Na2Cu4S3 (C2/m): the biaxial strain in the (010) plane that gives a volume per atom of 15.9 Å³ within 0.1 Å³ is sought. Each run uses r2SCAN in the unnamed code. We can compute at -2.4, -1.2, 0, +1.2 and +2.4 %, and at no setting in between.

Starting at 0 %: 16.3 Å³.

As stretching a crystal usually gives it more volume, a value that is too high calls for a step toward -2.4 %. That run gives 15.8 Å³.

Close enough to the target of 15.9 Å³. Search finished.

For exactly 15.9 Å³, interpolation gives about -1.92 %.